## Picking from crystals that contain silicon the crystal closest to a target formation energy

We look among 13 crystals that contain silicon for one whose formation energy is -1.02 eV/atom, to within 0.10 eV/atom. Each candidate is calculated separately with vdW-DF in SIESTA 5.4.2.

Earlier calculations give the mean nearest-neighbour distance for each candidate, as follows.

\begin{tabular}{lrr}
\hline
candidate & structure & mean nearest-neighbour distance (Å) \\
\hline
Si2SnO6 & C2 & 1.6910 \\
Si3N4 & P6\_3/m & 1.7579 \\
SiGeO4 & C2 & 1.7083 \\
Si3N4 & Fd-3m & 1.8352 \\
Si3N4 & I-43d & 1.7701 \\
ZrSiO4 & I4\_1/amd & 1.7385 \\
MgSi2GeN4 & I-4 & 1.9038 \\
Mg8Si3Ge & Pm-3m & 2.7902 \\
Si2N2O & Cmc2\_1 & 1.6938 \\
SiGeSnO6 & P1 & 1.7458 \\
MoSi2C3 & P3m1 & 1.9403 \\
HfSiO4 & Cmmm & 1.8783 \\
WSi2C3 & P3m1 & 1.9404 \\
\hline
\end{tabular}

Earlier results on crystals that contain silicon link the two properties. Where the mean nearest-neighbour distance is larger, the formation energy is mostly higher as well, and this guides which candidate to try.

We start with SiGeO4, which gives -2.25 eV/atom.

Since that is too low, we pick a crystal with a larger mean nearest-neighbour distance, namely WSi2C3 at 1.9404 Å. It gives 0.06 eV/atom.

On a straight line through the last two points, the target needs a mean nearest-neighbour distance of roughly 1.8319 Å. Nearest among those left: Si3N4 (Fd-3m), at 1.8352 Å. It gives -0.99 eV/atom.

This crystal meets the condition, and the search ends here.